For Y3AlIn4N8 (C222), the share of In replaced by Ga is sought at which the mean nearest-neighbour distance comes to 2.16 Å, with a tolerance of 0.01 Å. Each run uses PBEsol as implemented in VASP. The available runs are restricted to the settings 0, 25, 50, 75 and 100 %.

The search starts at 100 %, where the result is 2.05 Å. Because the initial run was made at the extreme setting and its value was too low, the search could continue in one direction only. At 75 % the value is 2.07 Å.

The last step brought the result closer without reaching the target. A further step to 25 % gives 2.21 Å. Drawing a straight line through the two most recent results gives about 43 % for the target. The run at 50 %, the nearest available setting, gives 2.16 Å. At 50 % the result is 2.16 Å, which meets the target of 2.16 Å. The search took four runs.